The aim is to identify which of 14 films with (11-20) faces has an ionisation energy of 5.44 eV, to within 0.05 eV. The ionisation energy is calculated with SCAN in VASP, one candidate at a time. The crystal structures used in these calculations had previously been relaxed with PBE. The following table lists the band gap of the candidates, taken from earlier calculations.

```json
[
  {"candidate": "GeTe(11-20)", "crystal structure": "R3m", "film": "16.9 Å", "band gap (eV)": 0.7},
  {"candidate": "Ga2In3Sb2As3(11-20)", "crystal structure": "R3m", "film": "6.6 Å", "band gap (eV)": 0.5},
  {"candidate": "BeSnAs2(11-20)", "crystal structure": "R3m", "film": "4.0 Å", "band gap (eV)": 0.9},
  {"candidate": "Al2BAs3(11-20)", "crystal structure": "P3m1", "film": "7.7 Å", "band gap (eV)": 1.1},
  {"candidate": "CdS(11-20)", "crystal structure": "wurtzite", "film": "10.5 Å", "band gap (eV)": 2.1},
  {"candidate": "InN(11-20)", "crystal structure": "–", "film": "7 Å, In at the surface", "band gap (eV)": 0.7},
  {"candidate": "InAlSb2(11-20)", "crystal structure": "R3m", "film": "9.1 Å", "band gap (eV)": 1.0},
  {"candidate": "Cd5Te4S(11-20)", "crystal structure": "R3m", "film": "4.6 Å", "band gap (eV)": 2.2},
  {"candidate": "KBiO3(11-20)", "crystal structure": "R-3c", "film": "6.0 Å", "band gap (eV)": 0.4},
  {"candidate": "AlInBiSb(11-20)", "crystal structure": "R3m", "film": "6.9 Å", "band gap (eV)": 0.2},
  {"candidate": "Ge(11-20)", "crystal structure": "P6_3/mmc", "film": "4.1 Å, H-capped", "band gap (eV)": 2.9},
  {"candidate": "Al4GaP5(11-20)", "crystal structure": "R3m", "film": "7.8 Å", "band gap (eV)": 1.7},
  {"candidate": "ZnCdBrN(11-20)", "crystal structure": "R3m", "film": "6.9 Å", "band gap (eV)": 0.7},
  {"candidate": "MgAlGaO4(11-20)", "crystal structure": "R3m", "film": "7.9 Å", "band gap (eV)": 2.8}
]
```

Earlier results for films with (11-20) faces show that those with a larger band gap mostly also have a higher ionisation energy. This tendency guides the choice of candidates here.

As the first candidate, Ge(11-20) is calculated, yielding an ionisation energy of 5.58 eV.

To lower the result, a candidate with a smaller band gap is selected, namely MgAlGaO4(11-20) (2.8 eV). It yields 6.08 eV.

With MgAlGaO4(11-20), the result diverged from the target in spite of the rule of thumb, which suggests that more than the band gap is involved. Since the result exceeds the target, the next candidate is chosen with a smaller band gap. This is Al4GaP5(11-20), with a band gap of 1.7 eV, and its calculation yields 5.97 eV.

The result is above the target, which points to a crystal with a smaller band gap. For GeTe(11-20), with a band gap of 0.7 eV, the value obtained is 4.90 eV.

A linear estimate from the last two results puts the target near a band gap of 1.2 eV. The closest remaining candidate is Al2BAs3(11-20) (1.1 eV), which yields 5.42 eV.

This crystal is therefore the one that was sought, and the search ends after five runs.